We seek a crystal among 15 crystals that contain nitrogen with a minimum direct gap of 1.87 eV, within 0.10 eV. The minimum direct gap is computed for one candidate at a time. The calculations use PBE0@PBE in GPAW. Before these calculations, the structures had been relaxed with PBE. For every candidate, the mean atomic mass is already known. It is listed below.

```json
[
  {"candidate": "Si3Ge3N8", "structure": "Imm2", "mean atomic mass (u)": 30},
  {"candidate": "SiGe3Sn2N8", "structure": "C2", "mean atomic mass (u)": 43},
  {"candidate": "Al2Ga3InN6", "structure": "P3m1", "mean atomic mass (u)": 38},
  {"candidate": "Si3GeSn2N8", "structure": "Pm", "mean atomic mass (u)": 36},
  {"candidate": "GaInN2", "structure": "I-42d", "mean atomic mass (u)": 53},
  {"candidate": "Li2HfN2", "structure": "P-3m1", "mean atomic mass (u)": 44},
  {"candidate": "AlGa2N3", "structure": "Cc", "mean atomic mass (u)": 35},
  {"candidate": "GeSn2N4", "structure": "Pm", "mean atomic mass (u)": 52},
  {"candidate": "Ga2InN3", "structure": "R3", "mean atomic mass (u)": 49},
  {"candidate": "Zr5SiN8", "structure": "I-4", "mean atomic mass (u)": 43},
  {"candidate": "SiGe5N8", "structure": "Pm", "mean atomic mass (u)": 36},
  {"candidate": "ZrSi5N8", "structure": "Pm", "mean atomic mass (u)": 25},
  {"candidate": "Na3WN3", "structure": "Cc", "mean atomic mass (u)": 42},
  {"candidate": "ZnSiN2", "structure": "Pna2_1", "mean atomic mass (u)": 30},
  {"candidate": "Al3Ga2BN6", "structure": "P3m1", "mean atomic mass (u)": 26}
]
```

Earlier results for crystals that contain nitrogen show a pattern. Those with a higher mean atomic mass mostly have a smaller minimum direct gap. This guides the choice.

1. The search begins with SiGe3Sn2N8. It gives 3.13 eV.
2. The value is too high. We choose GaInN2, whose mean atomic mass is higher, at 53 u. It returns 1.86 eV.

This crystal is the one we were looking for. The search ends.